Finding which of the 9 crystals of space group P-6m2 that contain oxygen has a Young's modulus of 170.3 GPa, within 4.0 GPa, meant calculating the candidates one after the other, which I did with MACE-MPA-0 in MACE 0.3.16.

The following table gives the mean nearest-neighbour distance of all the candidates, as found in earlier calculations.

```
candidate  mean nearest-neighbour distance (Å)
Sc2GaInO6                                 2.06
LuSc2AlO6                                 2.02
Sc2CoSnO6                                 2.03
GaInAg2O4                                 2.11
KZn4SbO3                                  2.15
KZn4BiO3                                  2.17
KZn4AsO3                                  2.13
Sc2ZnSnO6                                 2.04
KZn4PO3                                   2.11
```

For crystals of space group P-6m2 that contain oxygen, earlier results show the mean nearest-neighbour distance and Young's modulus mostly move in opposite directions: where the mean nearest-neighbour distance is larger, the Young's modulus is mostly lower. That guided the choice.

The first candidate was GaInAg2O4, with a Young's modulus of 100.0 GPa. Being too low, the result pointed to a crystal with a smaller mean nearest-neighbour distance. That was LuSc2AlO6, at 2.02 Å, with a result of 172.1 GPa. That makes this crystal the one being looked for, and the search stops here.